Among 12 crystals of space group R3m, the aim is a band gap of 3.2 eV (tolerance 0.1 eV). Candidates are calculated one by one using HSE06 in VASP. The structures used here were obtained from an earlier relaxation with PBEsol. The mean atomic mass of each candidate is already known and listed below.

| candidate | mean atomic mass (u) |
|---|---|
| KLaBrN | 67.98 |
| AlGaAsP | 50.65 |
| Si3GeO8 | 23.74 |
| K4HgCS | 57.29 |
| ScGaHgO4 | 54.18 |
| Ga4InP5 | 54.86 |
| Ca3BiPO8 | 37.55 |
| Ge4SnTe2S3 | 76.06 |
| AlGa2In2Sb5 | 100.49 |
| CsS3I | 71.20 |
| AlInAs2 | 72.91 |
| Al8Sb4As3P | 59.91 |

For crystals of space group R3m, a smaller band gap has mostly been found together with a higher mean atomic mass, and the selection relies on this.

First, K4HgCS is calculated, yielding 0.8 eV.

Too low: the next candidate needs a lower mean atomic mass. Si3GeO8, at 23.74 u, yields 6.6 eV.

Linear estimation gives a mean atomic mass of about 43.41 u for the target. Among the candidates left, Ca3BiPO8 lies nearest at 37.55 u, and its result is 3.1 eV.

This is the crystal sought, and the search ends after three runs.